Matching a target volume per atom of Cu12As4S13 (I-43m) through adjustment of the biaxial strain in the (001) plane

This section seeks the biaxial strain in the (001) plane for which Cu12As4S13 (I-43m) attains a volume per atom of 17.487 Å³, allowing a deviation of 0.020 Å³. The volume per atom is calculated with PBEsol using VASP 6.6.1. Runs were possible at -1, 0, +1 and +2 % only, and the discussion below is confined to these settings.

At +1 %, the initial calculation yields a value of 17.608 Å³. At 0 %, the calculation gives 17.495 Å³. This setting was selected because the preceding value was too high and because stretching a crystal usually gives it more volume. With this result, the target of 17.487 Å³ is met within the tolerance, and the search concludes after two runs.